We search 14 crystals that contain tellurium for a crystal with a formation energy of -0.1827 eV/atom, accepting deviations up to 0.0400 eV/atom. Each candidate is calculated separately with PBEsol in VASP.

The following table lists the mean atomic mass of each candidate, which is already known.

<table>
<tr><th>candidate</th><th>mean atomic mass (u)</th></tr>
<tr><td>Zn4Te3Se (P-4m2)</td><td>90.4</td></tr>
<tr><td>CdHg3Te3Se (Pmm2)</td><td>147.0</td></tr>
<tr><td>ZrTl2NiTe4 (I-42m)</td><td>133.6</td></tr>
<tr><td>Zn4Te3S (Cc)</td><td>84.5</td></tr>
<tr><td>GeSnTe2 (Cm)</td><td>111.6</td></tr>
<tr><td>ZrSnTe4 (P-4m2)</td><td>120.1</td></tr>
<tr><td>Cs2TeICl5 (I4mm)</td><td>77.5</td></tr>
<tr><td>GePb2Te2S (P3m1)</td><td>129.0</td></tr>
<tr><td>Zn4TeSeS2 (I-42m)</td><td>66.5</td></tr>
<tr><td>Sc2TeO2 (I4/mmm)</td><td>49.9</td></tr>
<tr><td>Na2Zn3Te4 (P-43m)</td><td>83.6</td></tr>
<tr><td>CrTeO6 (P4/mmm)</td><td>34.4</td></tr>
<tr><td>SnPb2TeS2 (C2/c)</td><td>120.8</td></tr>
<tr><td>GaCuTeSe (Cc)</td><td>85.0</td></tr>
</table>

In earlier results for crystals that contain tellurium, those with a higher mean atomic mass have mostly shown a higher formation energy too, and the selection of candidates relies on this.

The calculation for Cs2TeICl5, the first candidate, yields -1.3149 eV/atom.

Since the result lies below the target, we turn to a crystal with a higher mean atomic mass, namely GePb2Te2S at 129.0 u. It gives -0.2958 eV/atom.

By a straight line through the last two results, the target lies near a mean atomic mass of 134.7 u. ZrTl2NiTe4 comes closest among the rest (133.6 u) and gives -0.2743 eV/atom.

The result is below the target, so we continue with CdHg3Te3Se, a candidate with a higher mean atomic mass (147.0 u), and obtain -0.2227 eV/atom.

That agrees with the target of -0.1827 eV/atom closely enough, so this is the crystal in question, and the search stops.